Searching among crystals with the fcc structure for a target Fermi velocity

The aim is to find which of 9 crystals with the fcc structure has a Fermi velocity of 7.17 ×10⁵ m/s within 0.40 ×10⁵ m/s. Calculations with rVV10 in VASP 6.6.1 treat the candidates one after the other. The table below gives the volume per atom of every candidate from earlier calculations.

| candidate | volume per atom (Å³) |
|---|---|
| Li | 19.6 |
| Ni | 11.1 |
| Ag | 18.1 |
| Rh | 14.5 |
| Fe | 10.7 |
| Al | 16.4 |
| Pd | 15.8 |
| Au | 18.7 |
| Cu | 12.2 |

In earlier results for crystals with the fcc structure, crystals with a larger volume per atom mostly show a higher Fermi velocity. The search relies on this trend.

The search begins with Al, which yields 15.16 ×10⁵ m/s.

The result lies above the target, which points to Ni with its smaller volume per atom of 11.1 Å³. It yields 2.81 ×10⁵ m/s.

A straight line through the last two results puts the target at a volume per atom of about 13.0 Å³. Of the remaining candidates, Cu comes closest (12.2 Å³) and gives 10.89 ×10⁵ m/s.

After three runs, we close the search without a suitable crystal. To meet the target of 7.17 ×10⁵ m/s, the crystal needs a volume per atom between 11.1 Å³ and 12.2 Å³ according to the data and the search rule. No remaining candidate falls in this interval, and Cu comes closest at 10.89 ×10⁵ m/s.